Calculations with PBE+D3 in Quantum ESPRESSO serve to find the pressure at which the volume per atom of CaCuO2 (P4/mmm) equals 10.9 Å³ within 0.1 Å³. Calculations are available only at 0, 5, 10 and 20 GPa.

The first run, at 0 GPa, gives 11.7 Å³. The value so far is too high. Since pressure lowers the volume per atom, the next setting is 10 GPa, which gives 10.9 Å³. With this value inside the tolerance, no further runs are needed.